**Finding the thickness of a film with (010) faces that gives MoP2 (Cmc2_1) a target density of states near the Fermi level**

The task is to find the thickness of a film with (010) faces that gives MoP2 (Cmc2_1) a density of states near the Fermi level of 0.26 states/eV per atom, to within 0.01 states/eV per atom. The runs use PBEsol in Quantum ESPRESSO. Calculations are available only at the following settings: 5.6, 11.2, 16.7 and 22.3 Å.

We start at 22.3 Å and obtain 0.22 states/eV per atom. Starting at an extreme setting gave a value below the target. The remaining candidates therefore all lie on one side, and 16.7 Å is tried next. The result is 0.24 states/eV per atom. The direction was right, the step too small. A run at 11.2 Å, further on, gives 0.26 states/eV per atom. This lies within the tolerance of the target, so the search ends after three runs.